Screening crystals that contain beryllium by formation energy

This entry searches 14 crystals that contain beryllium for one with a formation energy of −0.446 eV/atom, allowing 0.100 eV/atom. I calculate candidates in turn with r2SCAN, using VASP 6.6.1.

The mean nearest-neighbour distance of each candidate is known from earlier calculations and is listed below.

```
candidate       structure  mean nearest-neighbour distance (Å)
BeSiN2               P3m1                               1.7180
BeCd2SeS2            Imm2                               2.2797
BeAu            CsCl type                               2.5507
Be3InBi2P           P-6m2                               2.4548
BeGaPt2           Heusler                               2.5833
ZnBeGeSnP4           Aem2                               2.2980
BeTe            rock salt                               2.6846
NaBeAgF4             P6_3                               1.7545
BeTe          zinc blende                               2.4520
Be2HgP2             P-3m1                               2.3470
BeO              P4_2/mnm                               1.6143
BeSnSe2              R-3m                               2.6534
Be2SiGeAs2P2           P1                               2.2243
BePbTeC        I2_12_12_1                               2.1309
```

Earlier results for crystals that contain beryllium show that those with a larger mean nearest-neighbour distance mostly have a higher formation energy. This guides the choice of the next candidate. First candidate: BeCd2SeS2, with a formation energy of −0.858 eV/atom. Too low, so I pick BeTe (zinc blende), whose mean nearest-neighbour distance is larger at 2.4520 Å. Its result is −0.466 eV/atom. That matches the target of −0.446 eV/atom, and the search stops after two runs.